We have 8 crystals of space group R-3m that contain nitrogen and want one whose Grüneisen parameter is 1.57, give or take 0.03. We calculate the Grüneisen parameter for one candidate after another with PBEsol in Quantum ESPRESSO.

Earlier calculations tell us the Debye temperature of all the candidates. Let us write them down.

| candidate | elastic Debye temperature (K) |
|---|---|
| Zr2CN | 724 |
| ZnGeN2 | 587 |
| CaCN2 | 402 |
| MgGeN2 | 819 |
| CdGeN2 | 480 |
| Ca2NCl | 474 |
| Sr2NCl | 325 |
| Al2PN | 586 |

Earlier results for crystals of space group R-3m that contain nitrogen show that those with a higher Debye temperature mostly have a larger Grüneisen parameter. We use that to pick which candidate to try. We start with Ca2NCl, and its Grüneisen parameter comes out at 1.52. Too low. We move to a higher Debye temperature and take Al2PN, whose Debye temperature is 586 K. It gives 2.37. The linear estimate from our last two results points to a Debye temperature of about 481 K. We take CdGeN2, nearest at 480 K, and get 2.03. The target is 1.57, and the results plus the guiding rule place the wanted Debye temperature somewhere between 474 K and 480 K. When we check the candidates we have not run yet, none of them has a Debye temperature in that band. The search therefore ends here, with Ca2NCl closest at 1.52.